Search over the biaxial strain in the (0001) plane for a target mean nearest-neighbour distance of GaInTeSe (R3m)

For GaInTeSe (R3m), the biaxial strain in the (0001) plane giving a mean nearest-neighbour distance of 2.6180 Å (within 0.0010 Å) is determined by a series of SevenNet-0+D3(BJ) runs in SevenNet 0.13.0. Calculations are available for -3, -2, -1 and 0 % only.

Starting at 0 %, a value of 2.6272 Å is obtained. So far the value is too high. -2 % is tried next, since stretching a crystal usually moves its atoms apart. It gives 2.6106 Å. The target is estimated at about -1.1 % by a straight line through the last two points. A run at -1 %, the nearest available setting, gives 2.6187 Å. The target of 2.6180 Å is met within the tolerance, and the search is stopped.